We searched for the biaxial strain in the (0001) plane that brings the volume per atom of CsGeCl3 (R3m) to 34.1 Å³ within 0.1 Å³, using PBE in VASP. No setting other than -1.5, -0.75, 0, +0.75 and +1.5 % can be run.

The first run, at 0 %, gives 33.6 Å³. With the value too low and given that stretching a crystal usually gives it more volume, the search continues at +0.75 %: 33.9 Å³. A straight line through the last two runs reaches the target near +1.25 %. The nearest available setting, +1.5 %, gives 34.1 Å³. That is within tolerance, so no further run is needed. The search took three runs.